The question is at which strain along [1-100] under uniaxial stress the uniaxial stress of ZnSnSbAs (R3m) reaches 0.626 GPa, within 0.100 GPa. Calculations with PET-OMAD-S in UPET answer it. Runs are possible only at the following settings: -2, -1, +1 and +2 %.

A first run at +2 % gives 1.360 GPa. Status: the value is too high. Known relation: more stretching needs more tensile stress. Next setting: +1 %. Result: 0.674 GPa. With 0.674 GPa, the run at +1 % matches the target of 0.626 GPa. No further runs are needed.